Among 10 crystals of space group P4_2/mnm, one with a band gap of 1.93 eV is sought. The tolerance is 0.20 eV. Calculations run one by one with FLEUR MaX-R8.1 and LDA. Relaxation of the structures was done separately, with r2SCAN. The table gives the known mean atomic mass for every candidate.

| candidate | mean atomic mass (u) |
|---|---|
| ZnF2 | 34 |
| MgO | 20 |
| BeO | 13 |
| PbBr2 | 122 |
| SiC | 20 |
| BiO2 | 80 |
| MgF2 | 21 |
| GaP | 50 |
| ZnO | 41 |
| GaN | 42 |

For crystals of space group P4_2/mnm, the mean atomic mass and the band gap tend to move in opposite directions. A higher mean atomic mass usually means a smaller band gap. The search uses this pattern.

1. Candidate one is BeO. The calculated value is 7.12 eV.
2. The value is too high. The search moves to a higher mean atomic mass. For BiO2, with 80 u, the result is 0.00 eV.
3. The last two results, joined by a straight line, suggest a mean atomic mass of about 62 u. Among those left, GaP (50 u) is closest, and it gives 0.98 eV.
4. The linear estimate from the last two results is a mean atomic mass of roughly 21 u. MgF2, with 21 u, is the closest of those left, and its result is 6.78 eV.
5. If the last two results are joined by a straight line, the target corresponds to a mean atomic mass of roughly 45 u. Among those not yet calculated, GaN (42 u) is nearest, and the result is 1.94 eV.

The crystal matches the target within the tolerance. No further candidates are needed.